Share of Se replaced by Te as a handle on the mean nearest-neighbour distance of BeSe (zinc blende)

So, for BeSe (zinc blende), we're looking for the share of Se replaced by Te where the mean nearest-neighbour distance comes out at 2.2456 Å, within 0.0050 Å. Each run is a PBE calculation in GPAW 26.7.0. Our options for the calculation are 0, 16.7, 50, 83.3 and 100 %. Any answer has to be one of these.

At 83.3 %, the first calculation comes out at 2.3660 Å.

Higher than we want. A single run can't show the direction, so we take 50 % next and get 2.2993 Å.

A straight line through the last two runs hits the target at about 23 %. The nearest available setting is 16.7 %, and there we get 2.2572 Å.

Drawing a straight line through these two points, the target falls at roughly 8 %. We go to 0 %, the closest setting we can use, and get 2.2452 Å.

That is within the tolerance, so we stop.